At which strain along [100] under uniaxial stress does the density of Ba2HfTiO6 (P4/mmm) reach 7.132 g/cm³, within 0.004 g/cm³? To answer this, we ran PBE calculations in VASP 6.6.1. Keep in mind that results exist only at -2.25, -1.5, -0.75 and 0 %.

Starting at 0 %, we get 7.075 g/cm³.

The value so far is too low. Since stretching a crystal usually lowers its density, the next setting to try is -0.75 %, which gives 7.104 g/cm³.

From the last two runs, a linear estimate gives roughly -1.47 %. The next run is at -1.5 %, the nearest available, and gives 7.132 g/cm³.

It is within the tolerance, so the search is done after three runs.